We seek the biaxial strain in the (100) plane at which Pb3TeSe2 (C2/c) has a mean nearest-neighbour distance of 3.096 Å, to within 0.001 Å. The mean nearest-neighbour distance is calculated with PBE using VASP 6.6.1. Consider only -2.4, -1.6, -0.8 and 0 %, since runs at any other setting are not possible here.

The first run, at 0 %, gives 3.117 Å.

The value so far is too high. Since stretching a crystal usually moves its atoms apart, the next setting is −1.6 %. It gives 3.104 Å.

From the last two runs, a linear estimate gives −2.58 %. The run at the nearest setting, −2.4 %, yields 3.096 Å.

This meets the target of 3.096 Å within the tolerance. The search ends after three runs.